A target minimum direct gap of 0.787 eV, with a tolerance of 0.010 eV, is set for WMoSe2S2 (P-6m2). The required biaxial strain in the (0001) plane is located by calculations with LDA in FLEUR. Structural relaxation had been carried out separately, with PBE+D3(BJ), prior to these calculations. No settings other than -1, -0.5, 0, +0.5 and +1 % can be used for runs.

The first run, at 0 %, gives 0.722 eV. A second run at −1 % is needed, because the first value is too low and one run gives no direction. It yields 0.855 eV. By linear estimate, the target should be reached at about −0.49 %. The next run is therefore made at −0.5 %, which gives 0.787 eV. This lies within the tolerance of the target, and the search is stopped here.